The aim was a mean nearest-neighbour distance of 2.322 Å for InBSbAs (R3m), with a tolerance of 0.002 Å, reached by varying the pressure. All runs were done in CP2K at the PBE level. Runs were available for 0, 1, 2 and 3 GPa, and only for these.

Starting at 0 GPa, the calculation returned 2.328 Å. The value so far was too high. Because pressure usually brings the atoms closer together, the next run used 1 GPa, which gave 2.318 Å. Between the neighbouring settings 0 GPa and 1 GPa, the results bracketed the target of 2.322 Å, yet neither lay within the tolerance. The nearer of the two was 1 GPa, at 2.318 Å. Interpolating in a straight line gave about 0.6 GPa for the target.